## Locating a desired ionisation energy among films that contain phosphorus

Which of 10 films that contain phosphorus comes to an ionisation energy of 5.706 eV, within 0.050 eV? Calculations with HSE06@PBE in GPAW 26.7.0, made one candidate at a time, answer this. The geometry of each crystal comes from a prior relaxation with r2SCAN. The table below lists the band gap of each candidate, taken from earlier calculations.

```
candidate       crystal structure    film  band gap (eV)
AlGa2P3(100)                   C2   5.8 Å           1.21
Al2GaAs2P(010)               Imm2  11.9 Å           1.78
Ga4InP5(010)                   Cm   3.9 Å           2.57
Al4AsP3(010)                   Cm   7.9 Å           2.09
BaCd2P2(11-20)              P-3m1   6.7 Å           1.12
Al3As2P(100)                I-4m2   8.0 Å           1.94
Al2SbP(11-20)                P3m1  18.4 Å           1.29
GaP(110)              zinc blende   7.7 Å           1.93
MgGeP2(110)                 I-42d   6.1 Å           1.27
LuPO4(110)               I4_1/amd   7.2 Å           6.33
```

Earlier results show a tendency among films that contain phosphorus: a larger band gap mostly goes with a higher ionisation energy. This served as a guide for the choice.

1. A first calculation for Al2SbP(11-20) gave 4.925 eV.
2. With the result too low, a larger band gap was called for, and Al4AsP3(010) (2.09 eV) came next, giving 6.092 eV.
3. A straight line through the last two results put the target at a band gap of about 1.83 eV. Of the remaining candidates, Al2GaAs2P(010) came nearest (1.78 eV) and gave 5.666 eV.

That places the crystal within the tolerance, and the search among the candidates ended there.